I searched for the biaxial strain in the (001) plane that gives Na4AsBr (I4/mmm) a density of 2.394 g/cm³, accepting a deviation of 0.006 g/cm³. All runs used PBE with VASP. Calculations can only be run at the following settings: -3, -2, -1 and 0 %.

At -3 %, the calculation gives 2.485 g/cm³. Because stretching a crystal usually lowers its density, and the current value is too high, the appropriate next step is -1 %. The run there gives 2.398 g/cm³. This lies within the tolerance, so the search ends here.